Which of 11 crystals of three elements has an effective hole mass of 0.239 mₑ, within 0.040 mₑ? The effective hole mass is calculated with LDA in FLEUR MaX-R8.1, one candidate at a time. The structures were not relaxed with the same method: that step was done earlier with PBE+D3(BJ). The table below lists the minimum direct gap for each candidate, taken from earlier calculations.

```json
[
  {"candidate": "CdHgCl4", "structure": "C2/m", "minimum direct gap (eV)": 2.3},
  {"candidate": "SrIF", "structure": "P4/nmm", "minimum direct gap (eV)": 4.1},
  {"candidate": "In2SeS", "structure": "C2/m", "minimum direct gap (eV)": 0.7},
  {"candidate": "CdPbI4", "structure": "R-3m", "minimum direct gap (eV)": 2.0},
  {"candidate": "Sn3SeS5", "structure": "P3m1", "minimum direct gap (eV)": 1.0},
  {"candidate": "Zr2SeS3", "structure": "P3m1", "minimum direct gap (eV)": 0.9},
  {"candidate": "YAlO3", "structure": "P3m1", "minimum direct gap (eV)": 3.0},
  {"candidate": "ZrSeS", "structure": "P3m1", "minimum direct gap (eV)": 1.1},
  {"candidate": "HgPbSe2", "structure": "R3m", "minimum direct gap (eV)": 0.7},
  {"candidate": "Pt2SnS6", "structure": "P-31m", "minimum direct gap (eV)": 0.9},
  {"candidate": "SnPbI4", "structure": "P2/m", "minimum direct gap (eV)": 1.7}
]
```

We can be guided by a trend seen before in crystals of three elements: those with a larger minimum direct gap mostly have a larger effective hole mass.

Our first choice is ZrSeS, which gives 0.338 mₑ. We are above the target, so we move to In2SeS, with a smaller minimum direct gap of 0.7 eV. Its result is 0.252 mₑ. This crystal meets the requirement, and we stop here after two runs.